Setting the band gap of Na4HgP2 (R-3m) by means of the strain along [0001] under uniaxial stress

At what strain along [0001] under uniaxial stress does the band gap of Na4HgP2 (R-3m) come to 0.834 eV, within 0.009 eV? Calculations with LDA in CP2K provide the answer. The geometry of each crystal comes from a prior relaxation with PBEsol. I could run the calculations only at the following settings: -1.5, -0.75, 0, +0.75 and +1.5 %.

At 0 %, the first calculation yielded 0.788 eV. As the result was below the target and its direction of change was not yet known, I tried -0.75 % next and obtained 0.832 eV. This falls within the tolerance, and the search was complete.